Problem: which of 13 crystals that contain magnesium has an electronic permittivity of 4.22, within 0.10? I calculate the electronic permittivity with r2SCAN+D3(BJ) in the unnamed plane-wave code, one candidate at a time. All structures were first relaxed with r2SCAN, and I used them as they were. The table below shows the band gap for every candidate, taken from earlier calculations.

\begin{tabular}{lr}
\hline
candidate & band gap (eV) \\
\hline
Mg2Cd2TeS3 (Cm) & 1.46 \\
MgSnO3 (R-3) & 3.54 \\
MgGeO3 (R-3) & 4.85 \\
CaMgSe2 (C2/m) & 2.68 \\
MgSiP2 (I-42d) & 1.62 \\
MgSe (wurtzite) & 3.35 \\
Mg2GeSnO6 (R3) & 4.02 \\
MgHfO3 (R-3) & 5.62 \\
LaMg2TaO6 (C2/m) & 3.69 \\
Mg2Cd2Te3S (Cm) & 1.66 \\
Mg4ClF7 (Pm) & 5.14 \\
Mg2Zn3CdO6 (Cm) & 1.62 \\
MgSc2GeO6 (P2\_1/c) & 5.02 \\
\hline
\end{tabular}

Among crystals that contain magnesium, a larger band gap has mostly gone with a lower electronic permittivity in earlier results, and this guides my choice.

First I calculate Mg2Cd2Te3S: 5.83. Too high. I move to a larger band gap and choose MgSe (3.35 eV), which gives 4.24. This crystal is the answer, and I need no further candidates.